The question is at which strain along [100] under uniaxial stress the volume per atom of YAl2GaN4 (C2/m) reaches 10.087 Å³, within 0.006 Å³. I answered it with PET-MAD-S 1.6 calculations in UPET. The setup allows runs at -1, -0.5, 0, +0.5 and +1 % and at no other settings.

Starting at 0 % gives 10.141 Å³.

The value so far is too high. Since stretching a crystal usually gives it more volume, the next run was −0.5 %, which gave 10.113 Å³.

A linear estimate through the last two runs gives about −0.96 %. −1 % is the nearest setting there, with 10.087 Å³.

That is close enough to 10.087 Å³, so no further runs are needed.